For RbPb2I5 (I4/mcm), we search for the biaxial strain in the (110) plane that gives a density of 5.837 g/cm³, within 0.010 g/cm³, using PBE+D3(BJ) as implemented in CP2K 2026.2. We compute this quantity only at 0, +0.75, +1.5 and +2.25 %.

A first calculation at 0 % gives 6.050 g/cm³. The value so far is too high. Since stretching a crystal usually lowers its density, the next run uses +1.5 %, which gives 5.905 g/cm³. Drawing a straight line through the two latest results places the target at about +2.20 %. At the nearest setting, +2.25 %, we find 5.834 g/cm³. This run satisfies the tolerance and completes the search.

The complete set of runs, in the order we ran them, is as follows.

| strain (%) | density (g/cm³) |
|---|---|
| 0 | 6.050 |
| 1.5 | 5.905 |
| 2.25 | 5.834 |